To find the biaxial strain in the (0001) plane at which the basal-plane product of resistivity and mean free path of Ca2N (R-3m) comes to 21.72 ×10⁻¹⁶ Ω m², give or take 0.03 ×10⁻¹⁶ Ω m², I did a series of PBEsol runs in the unnamed plane-wave code. I have -1.5, -0.75, 0, +0.75 and +1.5 % to choose from when setting up runs, and nothing in between.

At -1.5 % the result is 21.66 ×10⁻¹⁶ Ω m². Since the starting setting was already an extreme one and the result was too low, I could only move in one direction. The next run, with 0 %, gives 21.91 ×10⁻¹⁶ Ω m².

The runs at -1.5 % and 0 % bracket the target. At -0.75 %, which lies between them, the result is 21.79 ×10⁻¹⁶ Ω m². I stopped here without a setting that works. The neighbours -1.5 % and -0.75 % give results on either side of 21.72 ×10⁻¹⁶ Ω m², and neither falls within the tolerance. -1.5 % comes closest with 21.66 ×10⁻¹⁶ Ω m². Interpolating linearly between them gives about -1.15 %.

Here are all the runs described above, in the order I made them.

| strain (%) | basal-plane product of resistivity and mean free path (×10⁻¹⁶ Ω m²) |
|---|---|
| -1.5 | 21.66 |
| 0 | 21.91 |
| -0.75 | 21.79 |